**Selection among crystals of space group Cm that contain arsenic by mean nearest-neighbour distance**

To identify which of 9 crystals of space group Cm that contain arsenic has a mean nearest-neighbour distance of 2.486 Å within 0.010 Å, we compute the mean nearest-neighbour distance of individual candidates sequentially with PBE in GPAW.

For every candidate, the mean atomic mass is available beforehand and is summarized in the table.

| candidate | mean atomic mass (u) |
|---|---|
| Al3Ga3BiSb3As2 | 85 |
| AlIn3Sb2As2 | 96 |
| Ag2As2TeSe2S3 | 75 |
| Cu2As2TeSe2S3 | 66 |
| Be4SiGe3As4P4 | 44 |
| Al4SbAsP2 | 46 |
| Ga3In3SbAs5 | 87 |
| Ga2In2Sb3As | 101 |
| GaInAs2 | 84 |

The choice of the next candidate is informed by earlier results for crystals of space group Cm that contain arsenic, in which the mean nearest-neighbour distance tends to be larger where the mean atomic mass is higher.

The search starts with AlIn3Sb2As2, which gives 2.664 Å. With the result too high, Cu2As2TeSe2S3 is selected for its lower mean atomic mass (66 u). Its calculated value is 2.350 Å. A straight line through the last two results places the target at a mean atomic mass of about 79 u. Among the remaining candidates, Ag2As2TeSe2S3 (75 u) comes closest and gives 2.427 Å. A linear estimate from the two most recent results suggests a mean atomic mass of approximately 82 u. The nearest remaining candidate is GaInAs2, with 84 u, which yields 2.542 Å. After four runs, no crystal satisfying the criterion was identified. The closest result is 2.542 Å for GaInAs2. According to the guiding rule and the data collected, the sought crystal should exhibit a mean atomic mass between 75 u and 84 u, and none of the candidates not yet examined lies there.